### Search over biaxial strain in the (110) plane for a chosen minimum direct gap of BN (zinc blende)

The aim is to find the biaxial strain in the (110) plane that brings the minimum direct gap of BN (zinc blende) to 8.736 eV, with a tolerance of 0.060 eV. Runs were done with GFN1-xTB in tblite. Runs can only be performed at the following settings: 0, +1, +2 and +3 %.

The first run, at +2 %, gives 9.133 eV. Too high a value is obtained. To find the direction, a further run was made at +3 %, with a result of 8.705 eV. That lies within the tolerance, and no further runs were needed.